Which of 15 crystals that contain cadmium has a volume per atom of 12.7 Å³, within 0.8 Å³, is determined by calculating the volume per atom for one candidate at a time with r2SCAN in VASP 6.6.1.

Values of mean atomic mass, already known, are tabulated for the candidates below.

| candidate | mean atomic mass (u) |
|---|---|
| Cd2TeSe (I-42d) | 107.8 |
| LiCdSb (P6_3mc) | 80.4 |
| MgCdSi4Sn2O12 (C2) | 33.9 |
| MgCdAsCl (P3m1) | 61.8 |
| Cd3SnTe2S2 (P4/mmm) | 96.9 |
| Mg3CdS4 (Pm-3m) | 39.2 |
| Ba2CdWO6 (Fm-3m) | 66.7 |
| CdSnAsP (I2_12_12_1) | 84.3 |
| ZnCd5SeS5 (P2) | 72.2 |
| CdAg (CsCl type) | 110.1 |
| Cd5Hg3Te8 (Pm) | 136.5 |
| MnCdO3 (I4/mcm) | 43.1 |
| ZnCdTe2 (P4/mmm) | 108.2 |
| MgCdSnS3 (P3m1) | 58.6 |
| MgZn3Cd2O6 (P1) | 45.1 |

Earlier results for crystals that contain cadmium show that those with a higher mean atomic mass mostly have a larger volume per atom. For crystals that contain cadmium, this is used to guide the choice.

The search starts with Cd3SnTe2S2, which gives 25.5 Å³.

As the last value lies above the target, MnCdO3, with a lower mean atomic mass of 43.1 u, follows. It yields 10.3 Å³.

A linear estimate from the last two results places the target at a mean atomic mass near 51.6 u. The closest remaining candidate is MgZn3Cd2O6, at 45.1 u, which yields 13.3 Å³.

This is the crystal that was looked for. The search is concluded after three runs.